## Searching among crystals of the NiAs type for a given lattice parameter a

The search looks among 13 crystals of the NiAs type for one with a lattice parameter a of 4.390 Å, to within 0.050 Å. Candidates are calculated one after the other with r2SCAN in VASP. The table below gives the mean atomic mass of every candidate, which is known in advance.

| candidate | mean atomic mass (u) |
|---|---|
| TiS | 40.0 |
| YSb | 105.3 |
| InSb | 118.3 |
| AsTe | 101.3 |
| LaTe | 133.3 |
| PtSi | 111.6 |
| SnTe | 123.2 |
| LiCl | 21.2 |
| NiAs | 66.8 |
| NbPt | 144.0 |
| ZnSe | 72.2 |
| CdS | 72.2 |
| TaC | 96.5 |

In earlier results for crystals of the NiAs type, mean atomic mass and lattice parameter a have mostly risen together, a higher mean atomic mass going with a larger lattice parameter a. This helps decide which candidate to try.

The calculation for AsTe, the first candidate, gives 3.997 Å.

To bring the value up, a crystal with a higher mean atomic mass is chosen: LaTe, at 133.3 u. It gives 4.488 Å.

By a linear estimate from the last two results, the target lies near a mean atomic mass of 126.9 u. The closest remaining candidate is SnTe (123.2 u), which gives 4.399 Å.

With this result the target is met, and the search among the crystals is complete.